# Finding the biaxial strain in the (0001) plane at which Cu2BrCl (P3m1) reaches a wanted density

We look for the biaxial strain in the (0001) plane at which Cu2BrCl (P3m1) has a density of 4.403 g/cm³ (to within 0.006 g/cm³), using GFN1-xTB in tblite. Runs can be performed at -0.8, 0, +0.8 and +1.6 %, but not at any intermediate setting.

We start at +1.6 %, which gives 4.386 g/cm³. Given that stretching a crystal usually lowers its density, we step from a result that is too low to 0 %. There we find 4.450 g/cm³.

A linear estimate from the last two results points to about +1.18 %, so we run at +0.8 % and obtain 4.418 g/cm³. Between the neighbouring settings +0.8 % and +1.6 % the result passes through 4.403 g/cm³, yet neither run falls within the tolerance. Of the two, +0.8 % is closer, giving 4.418 g/cm³. Interpolating linearly, we expect the target at roughly +1.18 %.